A target minimum direct gap among crystals that contain aluminium

The task is to find which of 11 crystals that contain aluminium has a minimum direct gap of 1.035 eV, within 0.200 eV. The minimum direct gap is calculated for one candidate at a time, with G0W0@LDA in ABINIT 10.8.3. The geometries were taken from an earlier relaxation with r2SCAN, a method different from the one used here.

Each candidate's mean atomic mass is known already. These values are listed below.

```
candidate          mean atomic mass (u)
YAlO3 (P3m1)                       32.8
InAlN2 (P3m1)                      42.5
AlCuF4 (P-43m)                     27.8
GaAlN2 (P3m1)                      31.2
AlBN2 (P3m1)                       16.5
InAlSb2 (P3m1)                     96.3
AlCuS2 (P6_3/mmc)                  38.7
AlAuS2 (P6_3/mmc)                  72.0
ScAl3N4 (P3m1)                     22.7
LiAlS2 (P6_3/mmc)                  24.5
GaAl3N4 (P3m1)                     25.8
```

To decide which candidate to try, we rely on earlier results for crystals that contain aluminium, in which those with a higher mean atomic mass mostly have a smaller minimum direct gap. Beginning with GaAlN2, we find a minimum direct gap of 4.355 eV. Since the result is above the target, we turn to a crystal with a higher mean atomic mass, namely AlAuS2 (72.0 u). It gives 2.720 eV. The result is too high, so we pick InAlSb2, which has a higher mean atomic mass of 96.3 u. Its calculation gives 0.799 eV. After three runs, the search stops without finding the crystal it was meant to find. The rule behind the search and the values obtained so far place the wanted mean atomic mass between 72.0 u and 96.3 u, but no remaining candidate has a mean atomic mass in that range. Of the crystals computed, InAlSb2 came closest, with 0.799 eV.